Using PET-MAD-S 1.6 in UPET, we look for the strain along [001] under uniaxial stress that brings the volume per atom of Ge2Se3S (C2) to 26.936 Å³, within 0.030 Å³. We restrict the search to -1.6, -0.8, 0, +0.8 and +1.6 %, since these are the only settings at which a run is possible.

We start with 0 % and obtain 27.102 Å³. So far the result is too high. We know that stretching a crystal usually gives it more volume. This points us to -1.6 %, and the run there gives 26.821 Å³. A straight line through the last two runs reaches the target at about -0.95 %. The nearest available setting is -0.8 %, which gives 26.954 Å³. We are now within the tolerance, so no further run is needed. The search takes three runs in total.